### Which of the crystals of two elements has the wanted volume per atom

We search 14 crystals of two elements for one whose volume per atom equals 20.77 Å³ within 0.80 Å³. Each candidate in turn gets a calculation with optB88-vdW in VASP.

The table below lists the mean atomic mass of each candidate, which is already known:

| candidate | structure | mean atomic mass (u) |
|---|---|---|
| Ta3Pt | Pm-3n | 184.48 |
| WSi2 | P6_222 | 80.00 |
| NiMo | Pmma | 77.32 |
| Si3Ge | R3m | 39.22 |
| TaMo | Cmmm | 138.45 |
| InSb | P4/nmm | 118.29 |
| TaSi2 | P6_222 | 79.04 |
| Cu2S | Pn-3m | 53.05 |
| HgTe | P3_221 | 164.09 |
| Cr3Si | Pm-3n | 46.02 |
| NiRu | R-3m | 79.88 |
| NbRh | P4/mmm | 97.91 |
| SnTe | rock salt | 123.16 |
| Ga2O3 | C2/m | 37.49 |

Earlier results for crystals of two elements show that those with a higher mean atomic mass mostly have a larger volume per atom, and this guides the choice of the next candidate. We begin with SnTe and obtain 33.00 Å³. This is too high, so the next candidate has a lower mean atomic mass: Cu2S, with 53.05 u. It gives 20.29 Å³. The crystal thus fulfils the condition, and the search ends after two runs.